Longitudinal speed of sound across crystals that contain antimony

This page tracks a search among 11 crystals that contain antimony. The goal is a longitudinal speed of sound of 8.055 km/s, give or take 0.100 km/s. Candidates are calculated one by one with PBEsol in the unnamed plane-wave code.

The table below shows the mean nearest-neighbour distance for each candidate. These values come from earlier calculations.

| candidate | mean nearest-neighbour distance (Å) |
|---|---|
| BSbO4 (I4_1/amd) | 1.579 |
| ThSbS (P4/nmm) | 2.859 |
| AlIn3Sb3As (R3m) | 2.637 |
| LaSbO3 (R3m) | 2.048 |
| BaSrSbCl (P4/mmm) | 3.265 |
| Nb2SbC (P6_3/mmc) | 2.379 |
| AlGaBSb3 (Imm2) | 2.491 |
| NaSb (P2_1/c) | 3.034 |
| GaSb (zinc blende) | 2.646 |
| Al4Bi3Sb (I4mm) | 2.807 |
| Ca6Ag6SbAsP4 (P-6) | 2.756 |

We pick candidates using earlier results for crystals that contain antimony. In that group, a larger mean nearest-neighbour distance mostly means a lower longitudinal speed of sound.

The search begins with BaSrSbCl, which gives 3.489 km/s. Since the value is too low, we look for a smaller mean nearest-neighbour distance. LaSbO3 has 2.048 Å. It gives 3.724 km/s. The result is below the target. The next candidate should have a smaller mean nearest-neighbour distance. We take BSbO4, whose mean nearest-neighbour distance is 1.579 Å, and get 8.027 km/s. This is the crystal the search was after. It took three runs to find it.